We searched for the pressure that brings the lattice parameter c of BC2N (P222_1) to 3.607 Å within 0.001 Å, calculating each setting with PBE in VASP. Calculations are available only at 0, 2, 4 and 6 GPa, so the answer is limited to these settings.

The search began at 2 GPa, where the value is 3.601 Å.

The value so far is too low, and since pressure usually shortens the lattice parameters, the next run moved to 0 GPa, which gave 3.608 Å.

This lies within the tolerance around the target of 3.607 Å, so the search ends after two runs.